For ZnS (zinc blende), I searched for the biaxial strain in the (111) plane that gives a band gap of 1.976 eV within 0.007 eV, using calculations with PBEsol in Quantum ESPRESSO. The settings available to me were -0.5, 0, +0.5 and +1 %, and no others.

My first run, at 0 %, gave 2.093 eV. With the value too high and only one point so far, I needed a second run to see the trend. At -0.5 % I got 2.104 eV. I had moved in the wrong direction, so my next run was at +0.5 %, on the other side. The result was 2.033 eV. From a linear estimate based on the last two runs, the target should be at about +1.30 %. I ran the closest available setting, +1 %, and got 1.974 eV. Because this result is within the tolerance of the target, I did not need any further runs.